We search 14 single layers for an electron affinity of 2.2 eV, within 0.1 eV, calculating one candidate after another with LDA as implemented in SIESTA 5.4.2. The structures used here come from a prior relaxation with r2SCAN+rVV10.

Earlier calculations give the band gap of each candidate, as listed below.

| candidate | band gap (eV) |
|---|---|
| NbSn2BiO6 | 2.687 |
| WTe2 | 1.079 |
| B2O3 | 5.092 |
| GeSnS3 | 1.883 |
| Ge2Sb2Se5 | 0.609 |
| MoSe2 | 1.486 |
| HfSnO3 | 3.389 |
| Ag2WSe4 | 1.149 |
| GeBiSbTe4 | 0.842 |
| WMoTe4 | 1.079 |
| Hg2MoO4 | 2.457 |
| MoTe4Br | 1.078 |
| Hf2TiS6 | 0.636 |
| TiGeO3 | 1.707 |

Earlier results for single layers show that those with a larger band gap mostly have a smaller electron affinity, which helps guide the choice here.

1. Starting with MoTe4Br, the calculation gives 4.1 eV.
2. That is too high, so we turn to a crystal with a larger band gap: HfSnO3, whose band gap is 3.389 eV. It gives 2.2 eV.

It therefore matches the target of 2.2 eV, and the search is complete.